Question: which of the 13 point defects in crystals that contain nitrogen has a defect formation energy of −2.367 eV, within 0.400 eV? I calculate the defect formation energy with PET-OMat-S in UPET, one candidate at a time. For each candidate the outward shift of the neighbours is already known from earlier calculations, as follows.

```
candidate   crystal structure                                               defect  mean outward shift of neighbours (Å)
YSc6InN8                 Cmmm           Sc vacancy (site 2 of 2), cell of 31 atoms                                  0.14
ZrNCl                       –                  Zr vacancy, sheet, cell of 23 atoms                                  0.10
Sc5InN6                  Cmmm           Sc vacancy (site 3 of 3), cell of 23 atoms                                  0.14
HfTi2N3                I4/mmm  N vacancy (next to 1 Hf and 5 Ti), cell of 29 atoms                                  0.09
AlGa2In2N5                R3m    Al-on-In antisite (site 2 of 2), cell of 40 atoms                                 −0.15
YSc2AlN4                   P2            Y vacancy (site 1 of 2), cell of 31 atoms                                  0.10
SrZrN2                   R-3m                         Sr vacancy, cell of 27 atoms                                  0.10
Sc6InN7                  Immm           Sc vacancy (site 1 of 3), cell of 27 atoms                                  0.15
HfMoN2                  P-6m2                  Mo-on-Hf antisite, cell of 32 atoms                                  0.02
Sc3AlN4                  R-3m  N vacancy (next to 3 Al and 3 Sc), cell of 31 atoms                                  0.08
Li2SnN2                 P-3m1                         Sn vacancy, cell of 29 atoms                                  0.22
TaNb3N4                  Pmm2                  Nb-on-Ta antisite, cell of 32 atoms                                  0.02
HfSi5N8                   I-4           N vacancy (next to 3 Si), cell of 27 atoms                                  0.04
```

Among point defects in crystals that contain nitrogen, a larger outward shift of the neighbours has mostly gone with a higher defect formation energy in earlier results, so I let the outward shift of the neighbours guide my choice.

1. I begin with the Sc vacancy in Sc6InN7 and get 9.156 eV.
2. Too high. I switch to a smaller outward shift of the neighbours, choosing the Al-on-In antisite in AlGa2In2N5 at −0.15 Å: −2.631 eV.

It matches −2.367 eV within the tolerance, so this is the crystal I wanted.